The task is to find the thickness of a film with (10-10) faces at which HgTe (wurtzite) has an ionisation energy of 4.941 eV, to within 0.008 eV. The calculations use PBE in SIESTA 5.4.2. The crystal structures were relaxed with PBEsol before these calculations. The choice of settings is limited to 4, 8, 12 and 15.9 Å.

Starting at 4 Å gives 5.014 eV. The first result, taken at an end of the range, was too high. This leaves only one direction open. Running with 12 Å gives 4.888 eV. The target lies between the results at 4 Å and 12 Å, so the next run is at 8 Å. It gives 4.939 eV. This falls within the tolerance. The search is complete after three runs.